Using PBE+D2 in ABINIT 10.8.3, we search for the pressure at which the minimum direct gap of ZnSnO2 (P4mm) comes to 1.527 eV, allowing a deviation of 0.030 eV. The geometries rest on rev-vdW-DF2, with which we relax each crystal before the calculations reported here. Our calculations admit no settings other than 0, 1.5, 3 and 6 GPa.

At 0 GPa, the starting point, the calculation yields 1.910 eV. An extreme setting starts the search, and its result exceeds the target. This leaves candidates on one side only. Among them, 1.5 GPa comes next and gives 1.683 eV. Drawing a straight line through the last two results, we expect the target at about 2.5 GPa. The nearest setting we can use is 3 GPa, which yields 1.524 eV. This lies within the tolerance, and the search ends after three runs.

For reference, the next table gathers all of these runs in the sequence in which they were performed.

| pressure (GPa) | minimum direct gap (eV) |
|---|---|
| 0 | 1.910 |
| 1.5 | 1.683 |
| 3 | 1.524 |